This section identifies which of 13 crystals of space group I-4m2 has a Young's modulus of 137.63 GPa, within 9.00 GPa. The Young's modulus is calculated for one candidate at a time with r2SCAN in the unnamed plane-wave code.

Values of mean nearest-neighbour distance for the candidates, obtained in earlier calculations, are collected in the table below.

```
candidate   mean nearest-neighbour distance (Å)
Si4Ge5Sn                                 2.4327
TiSi2C3                                  1.9177
LiIn2BiSe2                               2.6517
ZrHfSi2O8                                1.7071
Li2LuInO4                                2.1827
Ti2Mo2CN                                 2.0183
AlCuAu2                                  2.6988
HfSi2SnO8                                1.7053
AlCuRu2                                  2.6330
LuNbGe2O8                                1.8096
TiGa2Ag                                  2.7328
Zr2HfTiN4                                2.2186
CuAg2Sn                                  2.8748
```

Among crystals of space group I-4m2, a larger mean nearest-neighbour distance has in earlier results mostly gone together with a lower Young's modulus, and the selection follows this relation. The first candidate is Ti2Mo2CN, with a Young's modulus of 213.67 GPa. A result above the target calls for a crystal with a larger mean nearest-neighbour distance. The next candidate, Zr2HfTiN4 (2.2186 Å), gives 415.60 GPa. Contrary to the guide, the result for Zr2HfTiN4 lies further from the target. The mean nearest-neighbour distance alone does not decide the outcome, so the search proceeds. As the result exceeds the target, the next candidate has a larger mean nearest-neighbour distance. This is CuAg2Sn, at 2.8748 Å, which gives 55.02 GPa. The last two results, taken on a straight line, point to a mean nearest-neighbour distance of about 2.7245 Å. The closest remaining crystal, TiGa2Ag with 2.7328 Å, gives 117.78 GPa. A straight line through the last two results places the target at a mean nearest-neighbour distance of about 2.6879 Å. Of the remaining candidates, AlCuAu2 comes closest (2.6988 Å) and gives 70.27 GPa. Against the expected trend, AlCuAu2 gives a result further from the target. The mean nearest-neighbour distance is evidently not the only factor, and the search goes on. As the result falls short of the target, the next candidate has a smaller mean nearest-neighbour distance. This is Si4Ge5Sn, at 2.4327 Å, which gives 135.72 GPa. This crystal thus meets the target of 137.63 GPa within the tolerance and ends the search after six runs.